**Choice of biaxial strain in the (0001) plane for a target band gap of BN (P6_3/mmc)**

We search for the biaxial strain in the (0001) plane that brings the band gap of BN (P6_3/mmc) to 5.18 eV, within 0.02 eV, using G0W0@PBE calculations in VASP. All structures had been relaxed with rev-vdW-DF2 before these calculations. Only the settings -2, -1, 0, +1 and +2 % are accessible to the calculations.

At 0 %, the first run yields 5.07 eV. This is too low, and one run does not show which way to go. A second run at −2 % gives 5.29 eV. By linear estimate from the last two runs, the target lies at about −1.0 %. The run at −1 %, the nearest setting available, gives 5.19 eV. With the target of 5.18 eV met within tolerance, no further run is needed. The search took three runs.